**Matching a prescribed density within crystals of space group P3m1**

Calculations with PET-MAD-S 1.6+D3(BJ) in UPET, carried out for one candidate at a time, are used to find which of 14 crystals of space group P3m1 has a density of 5.3 g/cm³ within 0.1 g/cm³. The following table gives the known mean atomic mass of every candidate.

```json
[
  {"candidate": "YAlN2", "mean atomic mass (u)": 36},
  {"candidate": "GaInAsN", "mean atomic mass (u)": 68},
  {"candidate": "AlGaSbP", "mean atomic mass (u)": 62},
  {"candidate": "ScAl2Ga3N6", "mean atomic mass (u)": 33},
  {"candidate": "GaIn3N4", "mean atomic mass (u)": 59},
  {"candidate": "Zn2Be2SeS3", "mean atomic mass (u)": 40},
  {"candidate": "ZrSnSe3S", "mean atomic mass (u)": 80},
  {"candidate": "Hf2Se3S", "mean atomic mass (u)": 104},
  {"candidate": "Sn4Se3S5", "mean atomic mass (u)": 73},
  {"candidate": "WMoTeSe3", "mean atomic mass (u)": 107},
  {"candidate": "BaAlGeH", "mean atomic mass (u)": 59},
  {"candidate": "SiPbC2", "mean atomic mass (u)": 65},
  {"candidate": "CdHgTeS", "mean atomic mass (u)": 118},
  {"candidate": "YAlGaN3", "mean atomic mass (u)": 38}
]
```

Earlier results for crystals of space group P3m1 show that those with a higher mean atomic mass mostly have a higher density. This trend guides the choice of candidates. The initial calculation, for WMoTeSe3, yields 8.2 g/cm³. A result above the target calls for a crystal with a lower mean atomic mass. The next candidate, Zn2Be2SeS3 (40 u), gives 3.9 g/cm³. A straight line through the last two results places the target at a mean atomic mass of about 62 u. Of the remaining candidates, AlGaSbP comes closest (62 u) and gives 4.3 g/cm³. As the result falls short of the target, the next candidate has a higher mean atomic mass. This is Sn4Se3S5, at 73 u, which gives 5.0 g/cm³. Following a straight line through the two most recent results leads to a mean atomic mass near 78 u. The next candidate is therefore ZrSnSe3S, at 80 u, giving 5.3 g/cm³. With its result inside the tolerance, this crystal is the one sought, and no further candidates are examined.